## The biaxial strain in the (010) plane at which Si5Ge6Sn (C2) attains a given in-plane stress

The question is at which biaxial strain in the (010) plane the in-plane stress of Si5Ge6Sn (C2) reaches 2.53 GPa, within 0.30 GPa. Calculations with PBEsol in the unnamed plane-wave code answer it. Calculations are available only at -2, -1, +1 and +2 %.

The initial run at -1 % yields -1.41 GPa. Since more stretching needs more tensile stress and the present value is too low, +2 % is the natural next setting. It yields 2.54 GPa. This is close enough to the target, and two runs suffice. Interpolation between the runs puts exactly 2.53 GPa at about +1.99 %.